# Finding the strain along [001] under uniaxial stress that sets the volume per atom of Pd2RhIr (C2/m)

The goal is a volume per atom of 14.57 Å³ for Pd2RhIr (C2/m), within 0.01 Å³. We vary the strain along [001] under uniaxial stress and calculate with MACE-MPA-0 in MACE. Calculations are available only at -3, -2, -1 and 0 %.

A first run at 0 % yields 14.68 Å³. So far the value is too high. The next setting is -1 %, chosen because stretching a crystal usually gives it more volume. It gives 14.63 Å³. Drawing a straight line through the last two results points to about -2.2 %. At the nearest setting, -2 %, the result is 14.57 Å³. This value is close enough to 14.57 Å³. The search is complete after three runs.